The question here is simple: which share of S replaced by Se gives AgGaS2 (I-42d) a lattice parameter a of 5.668 Å, to within 0.010 Å? We answer it step by step with PBEsol calculations in GPAW. You cannot pick any setting you like, though. A run can be carried out at 0, 25, 75 and 100 % only.

A first run at 25 % returns 5.730 Å. This is above the target. To see which way to move, we need a second run, so we try 75 % and get 5.859 Å.

A linear estimate from the last two runs points to about 1 %. The nearest setting we can use is 0 %, and it gives 5.668 Å. This is within the tolerance, so the search ends here.